For Ga2Se3 (Cc), the transverse strain depends on the strain along [001] under uniaxial stress. The aim is a transverse strain of −0.234 %, within 0.050 %. We calculate it with PBEsol in GPAW 26.7.0. Runs are possible at -2, -1, +1 and +2 %, and at no other setting.

The first run, at −1 %, gives 0.255 %. So far the result is too high. It is known that a crystal that is stretched in one direction usually shrinks across it. The search therefore moves to +1 %. The value there is −0.245 %.

This is within the tolerance. No further run is needed. If we interpolate between the runs, exactly −0.234 % corresponds to about +0.96 %.